At what pressure does the lattice parameter b of CoNi2B3 (C2/m) reach 2.9016 Å, within 0.0010 Å? Calculations with r2SCAN in VASP 6.6.1 answer the question. Runs were possible at a fixed set of values, namely 0, 1.5, 3 and 6 GPa.

We start at 1.5 GPa. The result is 2.8959 Å. The result is too low. Basic physics says that pressure usually shortens the lattice parameters. This makes 0 GPa the sensible next setting. It returns 2.9022 Å. This result is close enough to the target of 2.9016 Å. The search is over after two runs.